**Screening films with (100) faces for a target ionisation energy**

The question was which of 10 films with (100) faces had an ionisation energy of 7.52 eV, within 0.10 eV. I calculated the ionisation energy for one candidate at a time with PBE in GPAW 26.7.0.

The table below lists the band gap of each candidate, taken from earlier calculations.

<table>
<tr><th>candidate</th><th>crystal structure</th><th>film</th><th>band gap (eV)</th></tr>
<tr><td>CaZrO3(100)</td><td>Pnma</td><td>8.7 Å</td><td>3.7</td></tr>
<tr><td>MgCd4Te5(100)</td><td>Imm2</td><td>4.7 Å</td><td>2.1</td></tr>
<tr><td>KLi2PS4(100)</td><td>I-42m</td><td>9.8 Å</td><td>2.6</td></tr>
<tr><td>ZrO2(100)</td><td>P4_2/mnm</td><td>9.8 Å</td><td>3.9</td></tr>
<tr><td>Ba3SrBi2(100)</td><td>Immm</td><td>10.6 Å</td><td>0.2</td></tr>
<tr><td>ZnHg2Te2Se(100)</td><td>I-4m2</td><td>6.7 Å</td><td>0.8</td></tr>
<tr><td>MgNb2O6(100)</td><td>P-42_1m</td><td>9.5 Å</td><td>3.1</td></tr>
<tr><td>Zn4CdTe4S(100)</td><td>Imm2</td><td>8.7 Å</td><td>1.8</td></tr>
<tr><td>Cs2CdCl4(100)</td><td>I4/mmm</td><td>10.8 Å</td><td>3.1</td></tr>
<tr><td>TiO2(100)</td><td>C2/m</td><td>17.6 Å</td><td>2.7</td></tr>
</table>

For films with (100) faces, a larger band gap had mostly gone with a higher ionisation energy in earlier results. I chose candidates with that in mind.

I started with MgCd4Te5(100), which gave 5.52 eV. Too low, so I moved to a larger band gap and tried CaZrO3(100), whose band gap is 3.7 eV. The result was 6.01 eV. The result fell short, so the next pick was ZrO2(100), which has a larger band gap (3.9 eV). That gave 7.55 eV. The result was within the tolerance, so the search among the crystals ended here after three runs.